Our aim was to find a candidate among 10 crystals with the Heusler structure with a density within 0.2 g/cm³ of 7.1 g/cm³. The calculations were done one crystal at a time in VASP with PBEsol.

To guide the search, the table shows the known mean atomic mass of each candidate.

```json
[
  {"candidate": "MnAlPd2", "mean atomic mass (u)": 73.7},
  {"candidate": "Ta2CdMo", "mean atomic mass (u)": 142.6},
  {"candidate": "MnRh2Si", "mean atomic mass (u)": 72.2},
  {"candidate": "ZrCdAg2", "mean atomic mass (u)": 104.8},
  {"candidate": "In2CuSn", "mean atomic mass (u)": 103.0},
  {"candidate": "Cd2AgAu", "mean atomic mass (u)": 132.4},
  {"candidate": "LiGa2Co", "mean atomic mass (u)": 51.3},
  {"candidate": "Cu2AgGe", "mean atomic mass (u)": 76.9},
  {"candidate": "ZnFeCo2", "mean atomic mass (u)": 59.8},
  {"candidate": "BePt2Si", "mean atomic mass (u)": 106.8}
]
```

To pick candidates, we used a trend from earlier results for crystals with the Heusler structure. There, a higher mean atomic mass mostly comes with a higher density.

For MnAlPd2, our first candidate, we get a density of 8.7 g/cm³. The result is too high. ZnFeCo2, with a mean atomic mass of 59.8 u, is a candidate with a lower mean atomic mass, and it gives 9.0 g/cm³. The result for ZnFeCo2 is further from the target than before, which the rule of thumb did not predict. The mean atomic mass is only part of the story, and the search goes on. Since the result is too high, LiGa2Co comes next. Its mean atomic mass of 51.3 u is lower. The calculation gives 7.0 g/cm³. So this is the crystal we were looking for.